Finding the biaxial strain in the (100) plane that gives Cd8Te6SeS (Pmm2) the wanted mean nearest-neighbour distance

This search looks for the biaxial strain in the (100) plane that gives Cd8Te6SeS (Pmm2) a mean nearest-neighbour distance of 2.7102 Å, within 0.0010 Å. All runs use PET-OMAD-S in UPET. The available settings are -1, -0.5, 0, +0.5 and +1 %, and no others can be run.

At 0 %, the first calculation gives 2.6985 Å.

The value so far is too low. Since stretching a crystal usually moves its atoms apart, the next setting to try is +1 %, and it gives 2.7096 Å. With that, the result is inside the tolerance and no further runs are needed.